MACE-MPA-0 calculations in MACE 0.3.16 are run one candidate at a time to find which of 12 crystals that contain hafnium has a formation energy of -1.370 eV/atom, within 0.100 eV/atom. Each candidate's mean nearest-neighbour distance, known from earlier calculations, is given in the following table.

| candidate | structure | mean nearest-neighbour distance (Å) |
|---|---|---|
| Hf2TiSnO8 | P2 | 2.0181 |
| HfTi2GeO8 | Pmm2 | 1.9533 |
| BaHfTiSnO6 | F-43m | 2.1807 |
| HfTiSi2Ge2 | C2 | 2.6473 |
| Hf2TaNbSi4 | Pmmm | 2.6273 |
| HfTiO4 | I-4m2 | 2.0034 |
| Hf2GeSnO8 | Cmmm | 1.9987 |
| BaHfSe2 | R3m | 2.7156 |
| Hf3Si4GeO16 | P1 | 1.7065 |
| CaHfPb2O6 | P4mm | 2.1686 |
| Hf2NbN | Cmmm | 2.2006 |
| ZrHfCN | P2_1/m | 2.2903 |

Earlier results for crystals that contain hafnium show that those with a larger mean nearest-neighbour distance mostly have a higher formation energy, and this guides the choice.

The search begins with Hf3Si4GeO16, which gives -2.992 eV/atom.

CaHfPb2O6 follows, as its mean nearest-neighbour distance of 2.1686 Å is larger and the last result was too low. The result is -2.229 eV/atom.

Drawing a straight line through the last two results points to a mean nearest-neighbour distance of about 2.6888 Å. BaHfSe2, with 2.7156 Å, is nearest among those left and gives -1.006 eV/atom.

Using a straight line through the last two results, the target mean nearest-neighbour distance is about 2.5528 Å. Among the remaining candidates Hf2TaNbSi4 is closest, at 2.6273 Å, and yields -0.351 eV/atom.

Against the rule of thumb, Hf2TaNbSi4 lies further from the target, which shows that mean nearest-neighbour distance alone does not decide. The search continues. ZrHfCN follows, as its mean nearest-neighbour distance of 2.2903 Å is smaller and the last result was too high. The result is -1.429 eV/atom.

Here the result falls within the tolerance, identifying this crystal as the one looked for.